Among 10 crystals that contain vanadium, the search is for a crystal with a density of states near the Fermi level of 0.45 states/eV per atom, within 0.03 states/eV per atom, and the candidates are taken one by one and calculated with PBEsol using Quantum ESPRESSO 7.5.

The mean nearest-neighbour distance of each candidate, known from earlier calculations, is listed in the following table.

| candidate | structure | mean nearest-neighbour distance (Å) |
|---|---|---|
| V4N | Pm-3m | 2.103 |
| V2FeRu | P4/mmm | 2.498 |
| V2MnRuO6 | R3 | 1.943 |
| Ti2VCN2 | I4/mmm | 2.069 |
| TiNbV2Si4 | Pmmm | 2.493 |
| VPbO3 | cubic perovskite | 2.083 |
| KVCu3S4 | P-43m | 2.307 |
| VW | Cmmm | 2.619 |
| VSe | rock salt | 2.598 |
| V3Sb2Se3 | P-62m | 2.553 |

Earlier results for crystals that contain vanadium show that those with a larger mean nearest-neighbour distance mostly have a higher density of states near the Fermi level, and this trend guides the choice of candidates. The search begins with TiNbV2Si4, whose density of states near the Fermi level comes out as 0.67 states/eV per atom. The result is too high, so a candidate with a smaller mean nearest-neighbour distance is needed, and KVCu3S4, at 2.307 Å, gives 0.47 states/eV per atom. It follows that this is the crystal being looked for, found after two runs.